Goal: find the biaxial strain in its plane at which the mean nearest-neighbour distance of VSbC2 (single layer) reaches 2.04 Å, within 0.01 Å. Calculations with PBE in GPAW 26.7.0 are used to answer this. Available settings for the runs: -1.2, 0, +1.2 and +2.4 %, and no others.

At -1.2 %, the first calculation returns 2.00 Å. Current result is too low, and stretching a crystal usually moves its atoms apart. That points to 0 %, which comes out at 2.01 Å. Going further in the same direction, to +1.2 %, gives 2.02 Å, since the last step did not go far enough. The value moved toward the target without reaching it. A run further along, at +2.4 %, returns 2.04 Å. Close enough to 2.04 Å. Done after four runs.

Every run mentioned above appears in the table below, in run order.

| strain (%) | mean nearest-neighbour distance (Å) |
|---|---|
| -1.2 | 2.00 |
| 0 | 2.01 |
| 1.2 | 2.02 |
| 2.4 | 2.04 |